Here the task is to tune the biaxial strain in the (0001) plane until the band gap of Mo4Se3S5 (P3m1) is 0.31 eV, within 0.01 eV. The runs are done with optB88-vdW in CP2K. All calculations start from structures relaxed beforehand with PBE+D3(BJ). Keep in mind that runs exist for -2.4, -1.2, 0, +1.2 and +2.4 % only.

At 0 %, the first calculation gives 0.28 eV. The result is too low, but a single run cannot tell us which way to move. A second run at −1.2 % gives 0.32 eV. We are within the tolerance now, so the search stops here after two runs. For exactly 0.31 eV, interpolating between the runs gives a setting of about −0.90 %.